The aim is to find the biaxial strain in the (001) plane at which the density of HfTiCN (P4/mmm) reaches 9.400 g/cm³, within 0.010 g/cm³. This is determined by a series of PBE calculations in VASP 6.6.1. Calculations are available only at the following settings: 0, +0.5, +1 and +1.5 %.

The search begins at 0 %, where the result is 9.473 g/cm³. The result up to this point is too high. Given that stretching a crystal usually lowers its density, the setting +0.5 % is examined next. It gives 9.398 g/cm³. This is within the tolerance around the target, and no further runs are needed. The search required two runs in total. Exactly 9.400 g/cm³ would, by interpolation between the runs, correspond to a setting of about +0.487 %.